At which biaxial strain in the (100) plane does the density of FeCoNiPt (P2/m) come to 13.051 g/cm³, within 0.020 g/cm³? The question was answered with EAM calculations carried out in LAMMPS. Runs are available at -1, 0, +1 and +2 % and at no other settings, which means the setting in question can only be one of these.

At 0 %, the first value obtained is 13.209 g/cm³. It is known that stretching a crystal usually lowers its density. With the current value too high, this pointed the search toward +1 %, and the run there gave 13.050 g/cm³.

Since the value is within the tolerance, the search ends at this run, having used two runs in total. By interpolation between the runs, exactly 13.051 g/cm³ would fall at about +0.99 %.